In this exercise, we look for the biaxial strain in the (001) plane at which Ta2O5 (C2/c) has a minimum direct gap of 4.713 eV, to within 0.007 eV. The calculations use HSE06 in VASP. You can only run the calculation at the following settings: 0, +0.5, +1 and +1.5 %.

The calculation at 0 % comes out at 4.853 eV. With +0.5 %, the next run gives 4.806 eV. This is the only direction left, because the first run used the last setting at one end of the range and its value was too high.

The linear estimate from the last two runs is about +1.49 %. Of the available settings, +1.5 % is nearest. It gives 4.714 eV. This lies within the tolerance of the target, so no further runs are needed.